Problem: from 10 films with (10-10) faces, find a crystal with an ionisation energy of 4.887 eV (tolerance 0.040 eV). The ionisation energy is computed with PBE in VASP 6.6.1 for one candidate at a time.

The band gap of each candidate is known from earlier calculations and is listed below.

| candidate | crystal structure | film | band gap (eV) |
|---|---|---|---|
| PbS(10-10) | P6_3mc | 3.6 Å | 0.86 |
| CaMgS2(10-10) | R-3m | 6.7 Å | 1.84 |
| Zn4SeS3(10-10) | – | 13 Å, Se at the surface | 1.72 |
| HgTe(10-10) | P3_221 | 11.0 Å | 0.87 |
| GaP(10-10) | wurtzite | 16.8 Å | 1.40 |
| Al3Ga2InSb6(10-10) | P31m | 20.0 Å | 0.64 |
| GaCuO2(10-10) | P6_3/mmc | 13.1 Å | 0.57 |
| AlAuO2(10-10) | P6_3/mmc | 12.7 Å | 0.24 |
| Ce2ZrO6(10-10) | P-3m1 | 6.6 Å | 1.87 |
| ScInS3(10-10) | P6_3/mmc | 7.2 Å | 1.08 |

Among films with (10-10) faces, earlier results show a common trend: the larger the band gap, the higher the ionisation energy, in most cases. This trend directs the search. First, Ce2ZrO6(10-10) is calculated, with an ionisation energy of 5.670 eV. A candidate with a smaller band gap should bring the value down. The next one is ScInS3(10-10), whose band gap is 1.08 eV, and it gives 6.109 eV. Against the rule of thumb, ScInS3(10-10) lies further from the target than the previous candidate. Factors other than the band gap also play a part. The search continues. Since the value exceeds the target, we turn to a crystal with a smaller band gap, AlAuO2(10-10) (0.24 eV). Its result is 4.887 eV. With a result this close to 4.887 eV, this crystal is the one looked for, and the search is complete.